## The biaxial strain in the (0001) plane at which SiSn (wurtzite) reaches a given maximum zone-centre phonon frequency without LO shift

At what biaxial strain in the (0001) plane does the maximum zone-centre phonon frequency without LO shift of SiSn (wurtzite) come to 342 cm⁻¹, within 1 cm⁻¹? This is answered by calculations with WC, carried out in SIESTA 5.4.2. The data set contains runs for 0, +1, +2 and +3 %, and for no other settings.

Starting at 0 %, the calculation gives 347 cm⁻¹.

The first run used a setting at one end of the available range, and its value came out too high. Only settings on one side of it remain, so the next run uses +1 %. It gives 342 cm⁻¹. This meets the target of 342 cm⁻¹ within the tolerance. The search took two runs in total.